Goal: which of 11 crystals that contain oxygen has a mean nearest-neighbour distance of 1.983 Å, within 0.020 Å? Mean nearest-neighbour distance calculated one candidate at a time, with PET-MAD-S 1.6+D3(BJ) in UPET 0.3.1.

Table of candidates with their known mean atomic mass:

```
candidate  structure  mean atomic mass (u)
Zr3HfO8         Pmm2                    48
Li2SiO3       Cmc2_1                    15
PbO           P4/nmm                   112
AlWO4           C2/m                    46
LaNbO4          C2/c                    49
SiO2          P6_222                    20
GeSnO4          Cmmm                    43
SiGeN2O           Cc                    29
ZrSi3O8         Fmm2                    25
GaInO3      P6_3/mmc                    47
RuO4            C2/c                    33
```

We pick using a trend seen before in crystals that contain oxygen. Those with a higher mean atomic mass mostly have a larger mean nearest-neighbour distance. The trend is not assumed beyond crystals that contain oxygen.

Run 1 is GeSnO4. Its mean nearest-neighbour distance comes out at 1.917 Å. This is below the target, so a crystal with a higher mean atomic mass is next: LaNbO4, with 49 u. It gives 1.972 Å. This is the one. We stop here.